There are 14 crystals that contain cadmium to choose from. We want a transverse speed of sound of 1.52 km/s, with a tolerance of 0.06 km/s. VASP computes one candidate at a time with PBEsol. The mean nearest-neighbour distance of every candidate is known from earlier calculations. It is shown below.

```
candidate            mean nearest-neighbour distance (Å)
YCdAg2 (Heusler)                                   2.972
Ti2ZnCdO6 (R3)                                     1.926
CdSnO3 (R32)                                       2.115
ScCdSbS (R3m)                                      2.574
CdSn2Cl6 (P-31m)                                   2.680
MgCd2HgTe4 (I-4)                                   2.798
Li4Zn3CdAs4 (P-43m)                                2.559
Mg3Zn2CdO6 (P31m)                                  1.992
Cd4SO3 (Pm-3m)                                     2.454
Cd3HgS4 (Cm)                                       2.528
Mg3Cd3Te5Se (P3m1)                                 2.744
Cd4TeSeS2 (P3m1)                                   2.576
LiCdN (P2_1/c)                                     2.078
CaMg2CdTe4 (Cm)                                    2.821
```

Among crystals that contain cadmium, a larger mean nearest-neighbour distance mostly goes with a lower transverse speed of sound. Earlier results show this. We use it to pick the next candidate. First candidate: CdSnO3, with a transverse speed of sound of 2.61 km/s. The result lies above the target. So we move to a larger mean nearest-neighbour distance. Mg3Cd3Te5Se, with 2.744 Å, gives 1.61 km/s. A linear estimate asks for a mean nearest-neighbour distance of about 2.801 Å. Of the remaining crystals, MgCd2HgTe4 is nearest, with 2.798 Å. This gives 1.51 km/s. This crystal fits. The search is complete after three runs.